Which strain along [100] under uniaxial stress gives In3Sb2P (Imm2) a volume per atom of 32.55 Å³, within 0.02 Å³? This is found by calculation, with MACE-MPA-0 in MACE. Runs are possible only at -1.5, -0.75, 0, +0.75 and +1.5 %.

The first run, at -0.75 %, gives 32.44 Å³. 0 % is tried next because the value so far is too low and stretching a crystal usually gives it more volume. The result is 32.52 Å³. The last step went the right way but not far enough. Next is +0.75 %, which gives 32.61 Å³. No available setting reaches 32.55 Å³ within the tolerance. The target sits between the neighbouring settings 0 % and +0.75 %, and a straight line between their results meets it at about +0.25 %. The nearer of the two is 0 %, which gives 32.52 Å³.